We search for the biaxial strain in the (0001) plane that gives Sn2SeS3 (P3m1) a mean nearest-neighbour distance of 2.6483 Å within 0.0010 Å. The mean nearest-neighbour distance is calculated with optB88-vdW in CP2K. Only the settings -1, -0.5, 0, +0.5 and +1 % are available for calculation.

A first calculation at +1 % gives 2.6720 Å. The last result was too high. The relevant physical fact is that stretching a crystal usually moves its atoms apart. Accordingly, +0.5 % was chosen next. This run gave 2.6661 Å.

From a straight line through the last two results, the target lies at about -1.01 %. The next run is at -1 % and gives 2.6486 Å. This result matches the target of 2.6483 Å within the tolerance. The search ends here, after three runs.